# Screening crystals of two elements for a target density

I looked for a density of 3.3 g/cm³, within 0.3 g/cm³, among 14 crystals of two elements. Each candidate was calculated in turn, using PET-OMat-S+D3(BJ) in UPET. These are the known mean atomic masses of the candidates:

\begin{tabular}{lrr}
\hline
candidate & structure & mean atomic mass (u) \\
\hline
LaN & rock salt & 76.46 \\
InSe & R3m & 96.90 \\
InTe & R-3m & 121.21 \\
Mg3As2 & Pn-3m & 44.55 \\
NiO2 & R-3m & 30.23 \\
AlP & zinc blende & 28.98 \\
CaS & rock salt & 36.07 \\
Ga2Ru & Fddd & 80.17 \\
SiP2 & Pbam & 30.01 \\
Y2Se3 & R-3m & 82.95 \\
HfO2 & rutile & 70.16 \\
CuI & zinc blende & 95.22 \\
ZnO & wurtzite & 40.69 \\
Na2Se3 & Cmc2\_1 & 56.58 \\
\hline
\end{tabular}

The choice follows a trend seen for crystals of two elements: where the mean atomic mass is higher, the density is mostly higher too.

First up was Ga2Ru. The result was 9.5 g/cm³.

The result was above the target. So I went to a lower mean atomic mass and chose AlP (28.98 u). That gave 2.4 g/cm³.

A linear estimate from the last two results points to a mean atomic mass near 35.47 u. The closest remaining candidate is CaS (36.07 u). The result was 2.7 g/cm³.

A straight line through the last two results puts the target at a mean atomic mass of about 50.25 u. Of those left, Mg3As2 comes nearest, at 44.55 u. It gave 3.2 g/cm³.

That matches 3.3 g/cm³ within the tolerance. This is the one. It took four runs.